Biaxial strain in the (0001) plane needed for the target mean nearest-neighbour distance of AlGaInN3 (P3m1)

This report tracks a search for the biaxial strain in the (0001) plane that brings the mean nearest-neighbour distance of AlGaInN3 (P3m1) to 1.9328 Å within 0.0007 Å, using PET-MAD-S 1.6+D3(BJ) in UPET 0.3.1. At present, runs can be done only at -2.4, -1.6, -0.8 and 0 %.

Run 1 at −2.4 % gives 1.9242 Å. The value so far is too low. Since stretching a crystal usually moves its atoms apart, the next run used −1.6 %, which gave 1.9286 Å. A straight line through the last two runs reaches the target at about −0.84 %. The nearest available setting, −0.8 %, gives 1.9329 Å. The target, 1.9328 Å, is met within tolerance. Search complete.